We want the biaxial strain in the (100) plane at which ZrPbSeO2 (P4mm) has a volume per atom of 19.83 Å³, give or take 0.05 Å³, and find it with PBE in VASP. The runs are restricted to -2, -1, 0, +1 and +2 %. No other settings can be used.

Starting at 0 %, the result is 20.08 Å³.

The value so far is too high. Since stretching a crystal usually gives it more volume, the next run moves to -2 %, which gives 19.59 Å³.

The linear estimate based on the last two results is about -1.0 %, so the next run is at -1 %, the nearest available setting. It gives 19.84 Å³.

The result lies within the tolerance, which ends the search after three runs.

Here is the full list of runs from this section, in the order they were run.

```
strain (%)  volume per atom (Å³)
0                          20.08
-2                         19.59
-1                         19.84
```